The question is which share of Co replaced by Ni brings the lattice parameter a of CoSi2 (fluorite) to 5.314 Å, within 0.004 Å. Runs with PBEsol in VASP 6.6.1 are used to find it. The calculations are available only at the following settings: 0, 25, 50, 75 and 100 %.

At 75 %, the result is 5.356 Å. The result lies above the target. To find the direction, a second run follows at 25 %, giving 5.323 Å. A linear estimate from the last two results points to about 11 %. The run at 0 %, the closest available setting, gives 5.312 Å. The search is complete after three runs. At 0 %, the value is 5.312 Å.